Goal: find the biaxial strain in the (110) plane at which Nd2SbO2 (I4/mmm) has a density of 6.75 g/cm³, within 0.02 g/cm³. We use PET-OMat-S calculations in UPET 0.3.1. Values are available at -2, -1, 0, +1 and +2 %. Other settings have no entries.

The first run, at 0 %, gives 6.64 g/cm³. The last value was too low. It is known that stretching a crystal usually lowers its density. The next run therefore uses -2 %, and the result is 6.84 g/cm³. A linear estimate places the target at about -1.1 %. So the next run is at -1 %, which gives 6.74 g/cm³. This matches the target of 6.75 g/cm³ within the tolerance. The search stops after three runs.

All runs from this search are listed below in the order they were made.

```
strain (%)  density (g/cm³)
0                      6.64
-2                     6.84
-1                     6.74
```